The pressure at which the volume per atom of LaAgO2 (P6_3/mmc) attains 16.9 Å³, to within 0.1 Å³, is to be determined. For this purpose, calculations are carried out with PBE using the unnamed plane-wave code. The settings open to calculation are restricted to 0, 5, 10 and 20 GPa.

The search is begun at 0 GPa, where 19.7 Å³ is obtained. The value obtained so far is too high. Since pressure lowers the volume per atom, the next run is made at 5 GPa, which gives 18.8 Å³.

A straight line through the last two runs reaches the target at about 15.6 GPa. The nearest available setting is 20 GPa, which gives 16.9 Å³. The tolerance is thereby met, and no further runs are needed.